Calculations with PET-OMat-S, performed in UPET 0.3.1, are used to locate the pressure at which Th2BiN2 (I4/mmm) has a volume per atom of 22.416 Å³, within 0.060 Å³. Within this study, a crystal can be computed at 0, 1, 2 and 4 GPa only.

An initial run is made at 2 GPa, and it gives 22.964 Å³.

It is well established that pressure lowers the volume per atom. As the current result was too high, the setting 4 GPa was the sensible next choice, and it returned 22.396 Å³.

This meets the target within the tolerance, and two runs were needed in all.